Finding the biaxial strain in the (001) plane at which MnIr (P4/mmm) reaches a target mean nearest-neighbour distance

The question is at which biaxial strain in the (001) plane the mean nearest-neighbour distance of MnIr (P4/mmm) reaches 2.6068 Å, within 0.0005 Å. This can be answered with calculations using SCAN in VASP 6.6.1. The set of settings is fixed at -2.4, -1.2, 0, +1.2 and +2.4 %, and runs outside that set are not possible.

At 0 % the result is 2.6079 Å.

So far the result is too high, and because stretching a crystal usually moves its atoms apart, the search moves to -1.2 %. That run gives 2.6055 Å. Between the neighbouring settings -1.2 % and 0 % the result passes through 2.6068 Å, but neither run lands within tolerance, so no setting qualifies. The nearest is 0 %, giving 2.6079 Å. A linear estimate between the two places the target near -0.6 %.